This search finds the pressure that gives VNi3 (I4/mmm) a volume per atom of 10.51 Å³, within 0.01 Å³. Each run is a PBEsol calculation in VASP 6.6.1. Calculations are available only at 0, 1.5, 3, 4.5 and 6 GPa.

Run one, at 0 GPa: 10.76 Å³. The current value is too high, and pressure lowers the volume per atom. This points to 1.5 GPa as the next setting. It gives 10.70 Å³. A straight line through the two latest results meets the target near 6.2 GPa, so the next run uses 6 GPa and gives 10.51 Å³. This is within the tolerance, so the search ends.